**Maximum atomic spin moment across a set of crystals of three elements**

We search 12 crystals of three elements for a maximum atomic spin moment of 2.7 μB, within 0.2 μB, calculating one candidate at a time with PBE+U in VASP 6.6.1. The volume per atom of each candidate, known from earlier calculations, is listed below.

```
candidate           volume per atom (Å³)
V2O3F (C2/m)                       10.99
MnW2O6 (P1)                        12.48
EuGa2P2 (P2/m)                     22.48
EuNi4Si2 (Pnma)                    14.17
Gd2Al3Pt6 (R-3c)                   18.45
Eu4Ti3O10 (I4/mmm)                 12.92
V3CuO7 (R-3)                       11.71
Eu2CuHg8 (P4/mmm)                  26.67
Ba5Eu2Pd13 (P-3m1)                 22.53
Mg4Co2O7 (Cmc2_1)                  10.32
CoCuF3 (R-3c)                      12.10
Mn7TlO12 (Im-3)                    10.75
```

Among crystals of three elements, a larger volume per atom has mostly gone with a larger maximum atomic spin moment in earlier results, and the search uses this as a guide.

1. The search begins with EuGa2P2. Its maximum atomic spin moment is 6.7 μB.
2. This lies above the target. With its smaller volume per atom of 12.48 Å³, MnW2O6 is calculated next and gives 4.7 μB.
3. This is too high, so a crystal with a smaller volume per atom is next: Mg4Co2O7, with a volume per atom of 10.32 Å³. It gives 2.9 μB.

This crystal satisfies the tolerance and is the one looked for, and the search concludes after three runs.